At what biaxial strain in the (100) plane does HfPtS4 (P2/m) reach a volume per atom of 20.474 Å³, to within 0.060 Å³? I run r2SCAN+rVV10 calculations in VASP 6.6.1 to answer that. I can run the calculations at -3.6, -2.4, -1.2 and 0 % and at no other settings.

My first run is at −1.2 %. It gives 20.321 Å³. At this point the result is too low, and stretching a crystal usually gives it more volume. That points to 0 %, and the run there gives 20.605 Å³. Although 20.474 Å³ falls between the results for the neighbouring settings −1.2 % and 0 %, neither of them comes within the tolerance, so the search ends without a match. Of the two, 0 % comes closest with 20.605 Å³, and interpolating linearly between them puts the target near −0.6 %.